To find which of 10 crystals of 5 elements reaches a minimum direct gap of 0.90 eV (within 0.10 eV), I ran r2SCAN in VASP on one candidate after another. For each candidate, the formation energy is known from earlier calculations and is shown below.

<table>
<tr><th>candidate</th><th>formation energy (eV/atom)</th></tr>
<tr><td>AlGaIn2Sb3As (Cm)</td><td>-0.2811</td></tr>
<tr><td>ZrHfTiSiS8 (I-4)</td><td>-1.2752</td></tr>
<tr><td>YTaSiGeO8 (I-4m2)</td><td>-2.9283</td></tr>
<tr><td>Na2HgSnSe3S (Cm)</td><td>-0.7425</td></tr>
<tr><td>SrCaGaSbO6 (I-4)</td><td>-2.5063</td></tr>
<tr><td>LaLuScAlO6 (R3)</td><td>-3.5701</td></tr>
<tr><td>Cd2Ag4GeSnS8 (Pm)</td><td>-0.4517</td></tr>
<tr><td>CsKAgSbCl6 (F-43m)</td><td>-1.4589</td></tr>
<tr><td>Al3GaIn2Sb3As3 (Cm)</td><td>-0.3191</td></tr>
<tr><td>RbKInAgCl6 (F-43m)</td><td>-1.6000</td></tr>
</table>

I chose the next candidate using a trend from earlier results: for crystals of 5 elements, a higher formation energy mostly means a smaller minimum direct gap. For RbKInAgCl6, my first candidate, the minimum direct gap is 1.52 eV. With the value too high, the next candidate is ZrHfTiSiS8, with a higher formation energy (-1.2752 eV/atom). It yields 0.88 eV. So this is the crystal I was looking for.